Which of these 11 lead-doped crystals has a substitution energy of 7.165 eV, within 0.300 eV? We calculate the substitution energy for one candidate at a time, using PBE in the unnamed plane-wave code. From earlier calculations we already know the change in volume per atom of each candidate. Here they are:

```
candidate  crystal structure                      defect  change in volume (%)
AlGa3O6                   Cm  Pb-doped, cell of 30 atoms                   5.1
YbBiSb                  Amm2  Pb-doped, cell of 36 atoms                   0.5
Mg5Al3                  Amm2  Pb-doped, cell of 64 atoms                   1.2
Al2In3N5                 R3m  Pb-doped, cell of 40 atoms                   1.2
GaInSbAs                Pmm2  Pb-doped, cell of 32 atoms                   2.5
NaMnO2                  P2/c  Pb-doped, cell of 32 atoms                   4.4
Ti6CN5                  Cmmm  Pb-doped, cell of 24 atoms                   6.7
Ti2TaVSi4               Pmm2  Pb-doped, cell of 32 atoms                   3.9
Li2Mg                   Cmcm  Pb-doped, cell of 36 atoms                  −0.6
GeSn                wurtzite  Pb-doped, cell of 36 atoms                   0.6
Sc3GaO6                  R-3  Pb-doped, cell of 40 atoms                   4.1
```

We can use a trend seen in earlier results for lead-doped crystals. Those with a larger change in volume per atom mostly have a higher substitution energy, which tells us where to look. We begin with Pb-doped Mg5Al3, and the result is 0.140 eV. Too low. So we look for a larger change in volume per atom and choose Pb-doped Ti6CN5, at 6.7 %. Its result is 9.000 eV. The linear estimate from the last two results is a change in volume per atom of about 5.6 %. Among those left, Pb-doped AlGa3O6 is nearest at 5.1 %, and its result is 4.139 eV. This search ends without finding the crystal we wanted. According to the results so far and the rule we used to choose candidates, its change in volume per atom should lie between 5.1 % and 6.7 %. None of the untried candidates has a change in volume per atom in that range. Over all three runs, the closest result was the one for Pb-doped Ti6CN5, at 9.000 eV.